Which of 12 crystals of three elements has a band gap of 6.94 eV, within 0.20 eV? The band gap is calculated with GLLB-SC in GPAW 26.7.0, one candidate at a time. A separate method, PBE+D3(BJ), was used to relax the structures first. For every candidate, the mean atomic mass is already known:

```
candidate  structure  mean atomic mass (u)
Zr2Br5Cl3         P1                 68.83
Zn2AsBr           P2                 71.40
ZnCd2Br6       P-3m1                 85.51
W4Se3S5         P3m1                 94.38
Mg2ZnCl6        C2/m                 36.30
W4TeSe7         P3m1                117.98
CdHgBr4         C2/m                105.44
W3MoSe8     P6_3/mmc                106.60
MgZnCl4         P2/m                 38.58
BiSbSe3          R3m                113.53
SiSeS           Ima2                 46.37
ZrTiCl8           P2                 42.27
```

Earlier results for crystals of three elements show a pattern. Those with a higher mean atomic mass mostly have a smaller band gap. That helps steer the search.

We start with Zr2Br5Cl3. The calculation gives 4.76 eV. The result falls short. We turn to a crystal with a lower mean atomic mass: ZrTiCl8, at 42.27 u. Its result is 4.11 eV. The result for ZrTiCl8 moved away from the target, against the rule of thumb. So the mean atomic mass is not all that counts. The search goes on. Since the value is below the target, the next choice is Mg2ZnCl6, whose mean atomic mass is lower at 36.30 u. The result is 7.26 eV. By a linear estimate, the target sits at a mean atomic mass of about 36.91 u. The best match left is MgZnCl4, whose mean atomic mass is 38.58 u. The calculation gives 6.91 eV. It lies within the tolerance, so this is the crystal that was sought. The search took four runs.